The goal is a mean nearest-neighbour distance of 1.815 Å for Al2O3 (R-3c), within 0.002 Å. The setting varied is the thickness of a film with (0001) faces. Calculations use SevenNet-l3i5+D3(BJ) in SevenNet. Runs are possible only at the following settings: 6.5, 8.7, 10.8 and 13 Å.

The starting setting is 8.7 Å. The calculated value there is 1.797 Å. The target is higher than this result. A second point is needed to find the direction. At 6.5 Å, the value is 1.784 Å.

The direction was wrong. A run at 10.8 Å, on the opposite side, follows. The result is 1.808 Å. The last step went in the right direction but not far enough. The next run goes further, to 13 Å. It gives 1.816 Å. This meets the tolerance. The workflow ends the search.